## Finding the pressure that gives TiH2 (fluorite) the wanted volume per atom

To find at which pressure the volume per atom of TiH2 (fluorite) comes to 7.061 Å³, within 0.010 Å³, we ran calculations with PBE in VASP 6.6.1. Only the settings 0, 1.5, 3 and 4.5 GPa can be used for the calculations.

At 0 GPa, the first calculation gives 7.208 Å³.
The value so far is too high. Since pressure lowers the volume per atom, the next run moves to 1.5 GPa, which gives 7.133 Å³.
From the last two runs, a linear estimate places the target near 2.9 GPa. The run at 3 GPa, the nearest available setting, gives 7.061 Å³.
The value falls within the tolerance of the target, which completes the search in three runs.